Worked example: the strain along [010] under uniaxial stress at which GaGeSnSb3Te8 (Pm) reaches a given volume per atom

At what strain along [010] under uniaxial stress does the volume per atom of GaGeSnSb3Te8 (Pm) reach 28.686 Å³, to within 0.020 Å³? We answer this with calculations using PBE+D3(BJ) in VASP. It should be borne in mind that the computations are limited to -2.4, -1.2, 0, +1.2 and +2.4 %.

We begin at 0 % and obtain 28.932 Å³.
It is known that stretching a crystal usually gives it more volume. With the present result too high, that points us towards -1.2 %, and the calculation there gives 28.813 Å³.
The straight line through the last pair of points crosses the target at about -2.5 %, so the next run is at -2.4 %, the nearest setting. It yields 28.692 Å³.
We are within the tolerance, so the search is complete.